For LiInO2 (I4_1/amd), runs with PBEsol in VASP 6.6.1 were used to locate the biaxial strain in the (001) plane that gives a band gap of 1.97 eV ± 0.01 eV. Calculations are available only at the following settings: -1, 0, +1 and +2 %.

The first run, at 0 %, gives 1.91 eV. As the result falls short of the target and its dependence is not yet known, a further run is made at -1 %. It gives 1.87 eV.

The last step went the wrong way. A run on the other side, at +1 %, gives 1.95 eV. Continuing in the same direction, the calculation at +2 % gives 1.97 eV. This is within the tolerance, and the search ends here.

All of the runs described in this section appear in the table below, ordered as they were performed.

```
strain (%)  band gap (eV)
0                    1.91
-1                   1.87
1                    1.95
2                    1.97
```